We want the biaxial strain in the (001) plane at which Co3Ni3Sn4S4 (Cm) has a density of 7.145 g/cm³, give or take 0.010 g/cm³. I used PET-OMat-S in UPET 0.3.1 to find it. Any run would have to use one of -1.6, -0.8, 0, +0.8 and +1.6 %.

At 0 %, the first result is 7.021 g/cm³.

Right now the value is too low. Since stretching a crystal usually lowers its density, I moved to -1.6 %. The value there is 7.145 g/cm³. This is close enough to 7.145 g/cm³. The search ends after two runs.